## Target band gap among crystals that contain chlorine

The aim is to find a crystal among 12 crystals that contain chlorine whose band gap is 3.3 eV, accurate to 0.2 eV. Candidates are run one at a time with LDA in FLEUR. The crystal structures were relaxed beforehand with r2SCAN+D3(BJ).

For every candidate, the mean atomic mass is known in advance and is listed below.

```
candidate            mean atomic mass (u)
Cd3Br4Cl2 (P-1)                     80.86
Bi2S2ICl (Pmn2_1)                  107.40
AgBiPCl (R3m)                       95.82
Cs2CdCl2F2 (P4/mmm)                 69.59
MgZnCl4 (P-4m2)                     38.58
BiSCl (Pnma)                        92.16
YCl (R-3m)                          62.18
Hg3Bi2S2Cl8 (C2/m)                  91.16
K2CdCl2F2 (P4/mmm)                  42.79
AuCl (I4/mmm)                      116.21
BeBrCl (Ima2)                       41.46
HgCl (rock salt)                   118.02
```

For crystals that contain chlorine, previous results suggest that the band gap is usually smaller when the mean atomic mass is higher. This steers the search. We start with Bi2S2ICl, which gives 1.6 eV. The result is too low. Choosing a lower mean atomic mass, we take Cs2CdCl2F2, whose mean atomic mass is 69.59 u, and get 3.2 eV. The result meets the target of 3.3 eV, so this is the crystal we wanted.